We look for a crystal with a band gap of 1.57 eV within 0.20 eV among 11 crystals of two elements. Each candidate gets its own B3LYP calculation in VASP. Before these calculations, r2SCAN relaxes the crystal structures.

Each candidate comes with a known mean atomic mass, listed below.

| candidate | mean atomic mass (u) |
|---|---|
| Si5Ge (P3m1) | 35.5 |
| LaN (rock salt) | 76.5 |
| InSb (zinc blende) | 118.3 |
| HfO2 (P4_2/nmc) | 70.2 |
| GeO2 (P6_222) | 34.9 |
| GaP (wurtzite) | 50.3 |
| KF (rock salt) | 29.0 |
| PbS (rock salt) | 119.6 |
| Si2Sn3 (Cm) | 82.5 |
| SiS2 (I-42d) | 30.7 |
| CoSi (P2_13) | 43.5 |

Among crystals of two elements, a higher mean atomic mass mostly goes with a smaller band gap, according to earlier results. This guides our choice of candidates.

First we compute GaP and find a band gap of 2.62 eV.

The result exceeds the target. Next comes HfO2, whose mean atomic mass is higher at 70.2 u, and it yields 6.63 eV.

The rule of thumb fails for HfO2: its result moves away from the target. The mean atomic mass is not all that counts, and the search continues. Since the value is too high, we choose PbS, with a higher mean atomic mass of 119.6 u, and obtain 1.47 eV.

With 1.47 eV, PbS answers the question after three runs.